Using LAMMPS 22 Jul 2025 with EAM, a series of runs for Ag (fcc) was made to locate the thickness of a film with (001) faces that gives a mean nearest-neighbour distance of 2.865 Å to within 0.002 Å. Runs are restricted to 4.1, 8.1, 12.2 and 16.2 Å.

The search begins at 16.2 Å, where the result is 2.878 Å.

Here the opening run sat at a limit of the range and came out too high. The search therefore turns to the remaining side, where 8.1 Å gives 2.865 Å.

Since this is within the tolerance, no further runs are needed, and the search is complete after two runs.